# Finding a crystal with a target mean nearest-neighbour distance among crystals that contain selenium

We search among 9 crystals that contain selenium for a crystal with a mean nearest-neighbour distance of 2.398 Å, within 0.010 Å. We calculate the mean nearest-neighbour distance for one candidate at a time with LDA in VASP. For every candidate, the mean atomic mass is already known and appears in the table below.

```
candidate            mean atomic mass (u)
NbSeS (R3m)                         67.98
Cs2Zn3SeN2 (P6/mmm)                 71.12
LiSbSe2 (P3m1)                      71.66
TiNbPb2Se6 (P-3m1)                 102.90
Zn4SeS3 (P-43m)                     54.58
In4Se3 (Pnnm)                       99.46
In16Se5S7 (Pm)                      87.73
W4Se5S3 (Pm)                       102.20
ZnCu2SiSe4 (I-42m)                  67.06
```

Earlier results for crystals that contain selenium show that those with a higher mean atomic mass mostly have a larger mean nearest-neighbour distance, and this guides the choice of candidates.

LiSbSe2 comes first, with a calculated mean nearest-neighbour distance of 2.616 Å. This is too high, so we turn to a crystal with a lower mean atomic mass: Zn4SeS3, with a mean atomic mass of 54.58 u, gives 2.317 Å. A higher mean atomic mass should raise the result, so we calculate ZnCu2SiSe4, with 67.06 u, and find 2.335 Å. This is too low, so we turn to a crystal with a higher mean atomic mass: Cs2Zn3SeN2, with a mean atomic mass of 71.12 u, gives 2.387 Å. The results to date and the search rule narrow the mean atomic mass of the wanted crystal to the range from 71.12 u to 71.66 u. No candidate that we have not yet tried falls within it, so the search stops after four runs. The closest value comes from Cs2Zn3SeN2, at 2.387 Å.